### Determination of the biaxial strain in the (0001) plane that sets the strain normal to the plane of Li3In2 (R-3m)

Question: at which biaxial strain in the (0001) plane does the strain normal to the plane of Li3In2 (R-3m) reach -0.049 %, within 0.009 %? Calculations with PBEsol in SIESTA 5.4.2 are used to answer it. For this search, runs are limited to -1, -0.5, +0.5 and +1 %.

A first calculation at +1 % gives -0.090 %. With the result too low, the search turns to the side indicated by physics: a crystal that is stretched in a plane usually gets thinner across it. Accordingly, +0.5 % is run next and returns -0.054 %. This is within the tolerance of the target, and the search stops after two runs.